At which strain along [001] under uniaxial stress does VO2 (rutile) attain a mean nearest-neighbour distance of 1.918 Å (tolerance 0.001 Å)? This is addressed with PBEsol calculations performed in GPAW 26.7.0. Calculations are available only at the following settings: -2, -1, 0, +1 and +2 %.

An initial run at 0 % gives 1.913 Å. The current value is too low. Since stretching a crystal usually moves its atoms apart, the next run uses +1 % and gives 1.918 Å. The target of 1.918 Å is thus reached within tolerance after two runs.